**A search over crystals of space group P3m1 for a set minimum direct gap**

Exercise: which of 14 crystals of space group P3m1 has a minimum direct gap of 2.355 eV, within 0.070 eV? The minimum direct gap is calculated with PBE+D3 in CP2K 2026.2, one candidate at a time. The atomic positions and cells had already been relaxed with PBE.

We start from the mean atomic mass, which is known for all candidates:

| candidate | mean atomic mass (u) |
|---|---|
| Na3Li3Sb2 | 41.7 |
| Si4SnC5 | 29.1 |
| Al3Ga2InN6 | 34.9 |
| AlGa2N3 | 34.7 |
| GaBP2 | 35.6 |
| MgZnHgTe3 | 112.2 |
| SiSnC2 | 42.7 |
| MgZn3Te2S2 | 67.5 |
| ZnHgPbTe3 | 142.7 |
| GaAl3N4 | 25.8 |
| AlGa3In2N6 | 45.8 |
| AlBP2 | 24.9 |
| MgZn3O4 | 35.6 |
| AlGaInN3 | 42.3 |

Earlier results for crystals of space group P3m1 show that those with a higher mean atomic mass mostly have a smaller minimum direct gap. We use this to choose the next candidate. Start with Na3Li3Sb2. Its minimum direct gap is 0.910 eV. This is too low. So we pick a crystal with a lower mean atomic mass: GaAl3N4, with 25.8 u. It gives 3.272 eV. By a linear estimate, the target needs a mean atomic mass of about 32.0 u. The nearest crystal left is AlGa2N3, with 34.7 u. Its value is 2.191 eV. Too low. We move to a lower mean atomic mass and choose Si4SnC5 (29.1 u). This gives 2.349 eV. This crystal is the one we were looking for.